## Searching among crystals that contain gallium for a chosen formation energy

Among 11 crystals that contain gallium, the task is to identify a crystal whose formation energy equals -0.948 eV/atom within 0.080 eV/atom. Each candidate in turn is calculated with MACE-MPA-0 in MACE 0.3.16.

Earlier calculations provide the volume per atom of each candidate, and the table below summarises them.

| candidate | structure | volume per atom (Å³) |
|---|---|---|
| Al3Ga5O12 | P1 | 9.2 |
| YGaIn2O6 | R3 | 12.8 |
| Ga3In3As5P | Cm | 26.3 |
| Sc3Ga2InN6 | R3 | 13.7 |
| Ga3In4As7 | R3m | 27.2 |
| ScZrGa2 | Pmmm | 18.8 |
| AlGaSbP | Pm | 24.8 |
| GaIn5SbAs4P | Pm | 29.2 |
| GaIn4Sb3As2 | R3m | 32.3 |
| Mn2GaB | Pmn2_1 | 11.3 |
| Ga3In3As4P2 | C222 | 25.7 |

For crystals that contain gallium, it is known from earlier results that the volume per atom and the formation energy mostly rise together: those with a larger volume per atom tend to have a higher formation energy. This served as a guide in choosing.

As a starting point, GaIn5SbAs4P is calculated, giving a formation energy of -0.208 eV/atom.

With the result too high, AlGaSbP is chosen next for its smaller volume per atom of 24.8 Å³. It gives -0.309 eV/atom.

The value exceeds the target, and the search therefore moves to a smaller volume per atom. For ScZrGa2, with a volume per atom of 18.8 Å³, the result is -0.560 eV/atom.

A linear estimate from the two most recent results places the target near a volume per atom of 9.5 Å³. Among the crystals left, Al3Ga5O12, with 9.2 Å³, is closest and yields -2.365 eV/atom.

The value falls short of the target, and the search therefore moves to a larger volume per atom. For Sc3Ga2InN6, with a volume per atom of 13.7 Å³, the result is -0.988 eV/atom.

Since this lies within the tolerance, the crystal in question is the one sought, and the search stops after five runs.